## Pressure required for a given mean nearest-neighbour distance of Al2O3 (R-3c)

Calculations with rigid-ion Morse in LAMMPS were used to establish at which pressure the mean nearest-neighbour distance of Al2O3 (R-3c) comes to 1.8147 Å, with a tolerance of 0.0006 Å. Runs can be carried out at 0, 1.5, 3 and 6 GPa and at no other settings.

Starting at 0 GPa gave 1.8163 Å. Because pressure usually brings the atoms closer together, a result that is too high indicates on which side the next setting lies. 3 GPa was therefore run, giving 1.8105 Å.

A linear estimate from the last two results places the target near 0.8 GPa. The closest available setting is 1.5 GPa, which gave 1.8134 Å. Between 0 GPa and 1.5 GPa, two adjacent settings, the target of 1.8147 Å is crossed, but neither result is close enough to it. The nearest value is 1.8134 Å, for 1.5 GPa. By linear interpolation, the target would be reached at about 0.8 GPa.